For LuAuSi (P-6m2), the strain along [0001] under uniaxial stress giving a density of 11.47 g/cm³ within 0.01 g/cm³ is located with r2SCAN calculations in VASP 6.6.1. Calculations are available only at 0, +0.75, +1.5 and +2.25 %.

We start at +1.5 %, which gives 11.52 g/cm³.

As stretching a crystal usually lowers its density and the result so far is too high, the search moves to +2.25 %, giving 11.47 g/cm³. The result matches the target of 11.47 g/cm³ within tolerance, and no further runs are needed.